The goal is a volume per atom of 27.33 Å³ for Zn5Te2Se2S (Cm), within 0.20 Å³. We vary the share of Zn replaced by Cd and calculate each setting with Stillinger-Weber in LAMMPS. Only 0, 20, 60 and 80 % are available as settings for the runs.

We start at 80 % and get 28.27 Å³.
Our first run sits at an extreme setting, and its value comes out too high. Only settings on one side remain, so we try 60 % next, which gives 27.20 Å³.
This meets the target of 27.33 Å³ within the tolerance, which ends the search after two runs.